Here I determine the strain along [001] under uniaxial stress at which Be12Pt (I4/mmm) reaches a volume per atom of 8.51 Å³, within 0.01 Å³, by calculation with r2SCAN in the unnamed plane-wave code. Runs are only possible at 0, +0.75, +1.5 and +2.25 %.

Starting at +2.25 %, I get 8.56 Å³.

So far the value is too high. From physics, stretching a crystal usually gives it more volume. I therefore continue with +1.5 %, and the result is 8.51 Å³.

This satisfies the tolerance, so no further run is needed.